Screening crystals of space group P3m1 that contain sulfur by elastic constant C12

The target is an elastic constant C12 of 49.62 GPa, with a tolerance of 1.00 GPa, among 12 crystals of space group P3m1 that contain sulfur. Each candidate is calculated separately with Stillinger-Weber in LAMMPS. For each candidate, the mean nearest-neighbour distance from earlier calculations is as follows.

| candidate | mean nearest-neighbour distance (Å) |
|---|---|
| Zn2Cd3HgS6 | 2.429 |
| Cd2HgSe2S | 2.575 |
| Hg6SeS5 | 2.542 |
| ZnHg3Te2S2 | 2.539 |
| Hg4Te2SeS | 2.654 |
| Zn5CdSeS5 | 2.364 |
| Cd8Te4SeS3 | 2.611 |
| Cd2TeS | 2.599 |
| Cd3Te2S | 2.659 |
| Zn5Hg3SeS7 | 2.387 |
| Zn3Hg3Se5S | 2.495 |
| Zn2HgS3 | 2.375 |

The choice follows a trend seen in earlier results for crystals of space group P3m1 that contain sulfur: those with a larger mean nearest-neighbour distance mostly have a lower elastic constant C12. I started with Zn5CdSeS5 and got an elastic constant C12 of 57.74 GPa. That is too high, so the next pick has a larger mean nearest-neighbour distance: Zn2Cd3HgS6, with 2.429 Å. It gives 50.18 GPa. The value is acceptably close to 49.62 GPa, which makes this crystal the answer.